# Screening crystals of space group P6/mmm by Young's modulus

The task: among 9 crystals of space group P6/mmm, find one with a Young's modulus of 101.7 GPa, within 6.0 GPa. Each candidate takes a PET-OMat-S calculation in UPET 0.3.1, run one after another.

From earlier calculations we already know the formation energy for each candidate:

```
candidate  formation energy (eV/atom)
ThCu2                           -0.20
In2Ni3Au                        -0.05
LaFe5                            0.06
ZrCr3B2                         -0.29
GdNi2Si3                        -0.62
CaHfNi10                        -0.19
CoSn                            -0.09
LaNi3Pb2                        -0.02
TaB2                            -0.64
```

Earlier results show a rule for crystals of space group P6/mmm: if the formation energy is higher, the Young's modulus is mostly lower. The choice follows this rule.

1. Starting with ZrCr3B2, we get a Young's modulus of 239.3 GPa.
2. This lies above the target. A crystal with a higher formation energy comes next, namely LaNi3Pb2 (-0.02 eV/atom), and the result is 88.0 GPa.
3. A straight line through the last two results puts the target at a formation energy of about -0.04 eV/atom. Of the crystals left, In2Ni3Au (-0.05 eV/atom) comes nearest, and it gives 97.9 GPa.

This is the crystal we were looking for.